The thickness of a film with (110) faces that gives AlP (zinc blende) a chosen electron affinity

This search looks for the thickness of a film with (110) faces that brings the electron affinity of AlP (zinc blende) to 4.05 eV. A deviation of up to 0.04 eV is accepted. All runs use HSE06@PBE in GPAW. Structural relaxation was done separately, using PBE. Calculations could be carried out at 3.9, 7.8, 11.7 and 15.6 Å and at no other settings.

At 11.7 Å, the calculation yields 4.18 eV.

The target is lower than this. A second point at 15.6 Å is taken to find the direction. It returns 4.21 eV.

That step led away from the target. So the next setting is 3.9 Å, in the opposite direction. The result is 3.45 eV.

The results at 3.9 Å and 11.7 Å bracket the target. So 7.8 Å, which lies in between, is tried next. The result is 4.07 eV.

This is close enough to the target value of 4.05 eV. The search therefore ends.